This search runs through 9 crystals of three elements one at a time, calculating the Fermi velocity with r2SCAN in the unnamed code, until one gives 9.937 ×10⁵ m/s within 0.300 ×10⁵ m/s.

Earlier calculations give the mean nearest-neighbour distance of each candidate:

| candidate | mean nearest-neighbour distance (Å) |
|---|---|
| Mo2PN (P-6m2) | 2.275 |
| NbCrC2 (P-6m2) | 2.112 |
| ZrTaC2 (R-3m) | 2.267 |
| RuWN (R3m) | 2.149 |
| TiNbN2 (R3m) | 1.991 |
| InCuAg (half-Heusler) | 2.649 |
| TiInP2 (P4/mmm) | 2.596 |
| NiAuO2 (R-3m) | 1.984 |
| Zr2AlN (R-3m) | 2.448 |

For crystals of three elements, earlier results link a larger mean nearest-neighbour distance to a higher Fermi velocity in most cases. Candidates are chosen with this in mind. First, NbCrC2 is calculated. Result: 3.176 ×10⁵ m/s. Below target, so the next candidate is InCuAg, with a larger mean nearest-neighbour distance of 2.649 Å. It gives 12.079 ×10⁵ m/s. A straight line through the last two results puts the target at a mean nearest-neighbour distance of about 2.520 Å. Of the remaining candidates, Zr2AlN comes nearest (2.448 Å) and gives 4.944 ×10⁵ m/s. By a linear estimate, the target corresponds to a mean nearest-neighbour distance of about 2.589 Å. Among the remaining crystals, TiInP2 at 2.596 Å is closest. It gives 5.102 ×10⁵ m/s. Total: four runs. Expected mean nearest-neighbour distance of the wanted crystal, from the data and the guiding rule: 2.596 Å to 2.649 Å. No untried candidate lies within these bounds, so the search closes here. The closest result was that of InCuAg, with 12.079 ×10⁵ m/s.